The aim was to find which of 16 crystals that contain europium had a volume per atom of 13.1 Å³, within 0.8 Å³. The volume per atom was calculated for one candidate at a time with PBE+U in VASP 6.6.1.

The table below gives the known mean atomic mass of every candidate.

```
candidate    structure  mean atomic mass (u)
Eu2Cu3P4          Ibam                    69
Eu4CoSn12        Im-3m                   123
Eu4MgNi          F-43m                   115
EuGa3Os          Pm-3m                   110
Eu3Au4Sn4        I-43m                   156
EuTl2RhSi2        Imma                   120
Eu2Fe17B3         R-3m                    58
Eu3Ga2Fe6        Im-3m                    85
EuErLuO4          Pnma                    80
EuYIr2As4         Immm                   116
Eu5Ge2Bi2         Cmce                   147
KEuCo4P4          Cmmm                    55
SmEu2Ru6Sn5       Immm                   118
Eu3Ni6Si2        Im-3m                    79
Eu2Cr2MoSi4     P2_1/c                    68
Eu2HfTiO6        Fm-3m                    63
```

The choice of candidates followed a trend seen in earlier results for crystals that contain europium: where the mean atomic mass was higher, the volume per atom was mostly larger as well.

First, Eu5Ge2Bi2 was calculated. Its volume per atom came out as 33.5 Å³.

Too high. A lower mean atomic mass was sought, and Eu2Fe17B3, at 58 u, gave 12.8 Å³.

This crystal met the target, so the search stopped here.